### Which strain along [010] under uniaxial stress gives TaNb2VO10 (Pm) the minimum direct gap we want

Take TaNb2VO10 (Pm). Which strain along [010] under uniaxial stress gives it a minimum direct gap of 3.196 eV, to within 0.010 eV? We'll find out by running HSE06 in VASP. Structures first, then these numbers. The structures were relaxed with PBE. The choices are -2.4, -1.2, 0, +1.2 and +2.4 %. Those are the only settings we can run.

Start with 0 %. It comes out at 3.104 eV. We're below the target. Which way to move? One run can't say. So we try +1.2 %, and get 3.043 eV.

That step went the wrong way. So we go to the other side, to -2.4 %. That gives 3.229 eV. Draw a straight line through the last two runs. It hits the target at about -1.8 %. The nearest setting we can use is -1.2 %. There we get 3.166 eV. -2.4 % and -1.2 % are neighbours. The target of 3.196 eV lies between their results. Neither result is within the tolerance, though. The closest is -1.2 %, with 3.166 eV. A straight line between the two reaches 3.196 eV at about -1.8 %.